# Finding the biaxial strain in the (001) plane that gives ZrHf3O8 (I-42m) the wanted strain normal to the plane

The question was at which biaxial strain in the (001) plane the strain normal to the plane of ZrHf3O8 (I-42m) reached 0.533 %, within 0.090 %. I answered it with calculations using PBEsol in the unnamed code. The calculations could only be run at -2, -1, +1 and +2 %.

I started at +2 %, which gave −0.803 %.

The result so far was too low, and a crystal that is stretched in a plane usually gets thinner across it. That pointed to −1 % as the next setting, which gave 0.478 %. The result was within the tolerance, which ended the search after two runs.